Finding the share of O replaced by Te at which Li2O (antifluorite) reaches a chosen lattice parameter a

This part asks at which share of O replaced by Te the lattice parameter a of Li2O (antifluorite) comes to 4.65 Å, with a tolerance of 0.09 Å. To answer this, calculations were run with PBE in GPAW 26.7.0. No settings other than 0, 25, 75 and 100 % can be used in the calculations.

Starting at 75 %, the calculated value is 6.10 Å.

This is higher than the target. To see which direction helps, a second run is made at 0 %, with a result of 4.68 Å. With this value inside the tolerance, the search is finished.